**Setting the pressure for a given mean nearest-neighbour distance of NiHg4 (Im-3m)**

For NiHg4 (Im-3m), the pressure is to be found at which the mean nearest-neighbour distance comes to 2.5926 Å, with a tolerance of 0.0030 Å. The runs are done with PBEsol in Quantum ESPRESSO 7.5. No settings other than 0, 1.5, 3, 4.5 and 6 GPa are accessible for the runs.

The first run is made at 0 GPa, and 2.6057 Å is obtained. It is known that pressure usually brings the atoms closer together. With the current value too high, the search was therefore moved to 3 GPa, which gave 2.5751 Å. About 1.3 GPa is obtained as a linear estimate from the last two runs. 1.5 GPa is the nearest setting available, and 2.5906 Å is found there. With this, the target of 2.5926 Å is met within the tolerance, and the search is ended.